The aim is to find the share of In replaced by Al at which the lattice parameter a of InSb (zinc blende) equals 6.359 Å, within a tolerance of 0.020 Å. The calculations use r2SCAN in VASP 6.6.1. The set of settings at which calculations were possible is limited to 0, 25, 50, 75 and 100 %.

Calculated at 25 %, the value is 6.458 Å.

This value is too high. Since a single run does not indicate in which direction to proceed, a second calculation is made at 50 %, which yields 6.364 Å.

The result is therefore within the tolerance, and the search concludes.